**Finding a target electronic permittivity among crystals of space group Pm**

To find a crystal with an electronic permittivity of 7.61, within 0.20, candidates from a set of 15 crystals of space group Pm are calculated one by one. The calculations use r2SCAN in the unnamed code.

The table below lists the minimum direct gap of each candidate, taken from earlier calculations.

\begin{tabular}{lr}
\hline
candidate & minimum direct gap (eV) \\
\hline
ZrSi7C8 & 2.16 \\
Mg4ClF7 & 5.14 \\
GaAl3N4 & 4.15 \\
Ba2SrTi3O9 & 2.99 \\
Si7PbC8 & 1.31 \\
Ba4ClF7 & 6.73 \\
Zn4Te3Se & 1.33 \\
Si7GeC8 & 2.41 \\
Mg4Te3Se & 2.71 \\
Si7SnC8 & 1.93 \\
ZrTi3O8 & 3.62 \\
Si5GeN8 & 4.84 \\
Ca4ClF7 & 6.65 \\
HfSi7C8 & 2.27 \\
Al2GaInN4 & 2.11 \\
\hline
\end{tabular}

Among crystals of space group Pm, earlier results suggest that the electronic permittivity mostly falls as the minimum direct gap rises. The search uses this to choose the next candidate.

1. The first candidate is Si7GeC8, and its electronic permittivity comes out as 6.74.
2. Too low, so the next choice is Zn4Te3Se, whose minimum direct gap is smaller (1.33 eV). The result is 7.39.
3. The last result is too low, so a crystal with a smaller minimum direct gap is next: Si7PbC8, whose minimum direct gap is 1.31 eV. It gives 7.41.

Si7PbC8 gives 7.41, which meets the target of 7.61. In all, three runs were made.